# Which pressure gives Si2Sn3Pb3 (Pmm2) the wanted lattice parameter c

The aim is to find the pressure at which Si2Sn3Pb3 (Pmm2) has a lattice parameter c of 13.016 Å, to within 0.010 Å. Calculations use r2SCAN in VASP. We can run the calculation at 0, 0.5, 1 and 2 GPa, but not at any other setting.

A first run at 0 GPa yields 13.230 Å. So far the result is too high. It is known that pressure usually shortens the lattice parameters. This points to 1 GPa as the next setting, which yields 13.117 Å.

The straight line through the last two results meets the target at roughly 1.89 GPa. Running at the nearest setting, 2 GPa, gives 13.014 Å. The result is close enough to 13.016 Å, and no further runs are needed.

All runs so far are collected below in the order they were carried out.

```
pressure (GPa)   c (Å)
0               13.230
1               13.117
2               13.014
```